The goal is to find the strain along [100] under uniaxial stress at which the density for NiO (P4_2/mmc) comes to 6.153 g/cm³, within 0.007 g/cm³. I ran PBE calculations in the unnamed code at several settings. We can only run at -2, -1, 0, +1 and +2 %, which means the closest match among those is the best we can report.

First run: 0 %, giving 6.184 g/cm³. The value so far is too high. Since stretching a crystal usually lowers its density, the next setting to try is +1 %, which gave 6.151 g/cm³. So the answer is +1 %, where the value comes out at 6.151 g/cm³ (6.153 g/cm³ wanted), after two runs. Interpolated between the runs, the setting for exactly 6.153 g/cm³ is about +0.94 %.